AlN (P-6m2): number of layers required for a given minimum direct gap

Calculations with LDA in FLEUR were used to find at which number of layers the minimum direct gap of AlN (P-6m2) came to 3.137 eV, within 0.030 eV. The geometries used here came from an earlier relaxation with rVV10. Calculations could be carried out only at 1, 2, 3 and 4 layers.

A first calculation at 4 layers yielded 2.993 eV. The first run, at an extreme setting, had fallen short of the target. With only one direction open, 3 layers came next. Its result was 3.136 eV. This lay within the tolerance, and no further settings were tried.